Search over biaxial strain in the (010) plane for Sr2SnS4 (Ama2). Target density: 3.677 g/cm³ within 0.010 g/cm³. Each run is a PBEsol calculation in SIESTA. The choice is limited to -2.4, -1.2, 0, +1.2 and +2.4 %. Runs at other settings are not possible.

At 0 %, the first calculation gives 3.791 g/cm³. Current value: too high. Since stretching a crystal usually lowers its density, the search moves toward +1.2 %. The run at +1.2 % gives 3.737 g/cm³. The last two points on a straight line give about +2.5 % for the target. The run goes to +2.4 %, the nearest option, and gives 3.684 g/cm³. This lies within the tolerance. The search ends.